Which of 12 films that contain carbon has an ionisation energy of 3.7 eV, within 0.1 eV? We calculate the ionisation energy with PBEsol in GPAW, one candidate at a time.

The mean nearest-neighbour distance of each candidate is known from earlier calculations and is listed in the table below.

```
candidate          crystal structure    film  mean nearest-neighbour distance (Å)
Si2PbC3(11-20)                  P3m1   6.6 Å                                1.891
SiC(10-10)                 NiAs type   5.0 Å                                1.972
PbCO3(010)                      Pnma  10.3 Å                                1.527
Ga2CS(11-20)                     R3m   8.8 Å                                2.063
Ga3InC3(11-20)                 P-6m2   3.4 Å                                1.984
Si5Ge4C(100)                    Imm2   3.7 Å                                2.144
SiSnC2(11-20)                    R3m   6.6 Å                                1.902
TaSiC2(11-20)                    R3m   6.4 Å                                1.888
Ga2InTl3C3(10-10)              P-62m   5.3 Å                                2.256
Si2CN4(100)                     Aea2  11.0 Å                                1.486
KC(100)                         Immm  11.7 Å                                2.095
Ge5C(11-20)                     P3m1   3.8 Å                                2.164
```

For films that contain carbon, earlier results suggest that the ionisation energy is mostly lower where the mean nearest-neighbour distance is larger. We use this as a guide.

First, TaSiC2(11-20) is calculated, with a result of 4.3 eV. Since the result is above the target, the next candidate should have a larger mean nearest-neighbour distance. We choose Ga3InC3(11-20) (1.984 Å), which gives 4.7 eV. Ga3InC3(11-20) does not follow the rule of thumb, since its result lies further from the target. So the mean nearest-neighbour distance is not all that counts, and the search continues. Since the result is above the target, the next candidate should have a larger mean nearest-neighbour distance. We choose Ga2InTl3C3(10-10) (2.256 Å), which gives 3.7 eV. This crystal therefore meets the target of 3.7 eV, and the search is complete.